Locating the strain along [100] under uniaxial stress that yields a desired band gap for K2TaNbO6 (P4mm)

For K2TaNbO6 (P4mm), we vary the strain along [100] under uniaxial stress until the band gap matches 3.658 eV to within 0.005 eV, calculated with GLLB-SC in GPAW. The structures used here were obtained from an earlier relaxation with PBE. The accessible settings are restricted to -1.5, -0.75, 0, +0.75 and +1.5 %.

The search begins at +1.5 %, with a result of 3.587 eV. The opening run at the edge of the range produced a value that is too low. With one side excluded, the search continues at 0 %, which yields 3.636 eV. Linear estimation from the two latest runs gives about -0.67 %. The nearest available setting is -0.75 %, which returns 3.660 eV. The search is complete after three runs, since this value matches the target within the tolerance.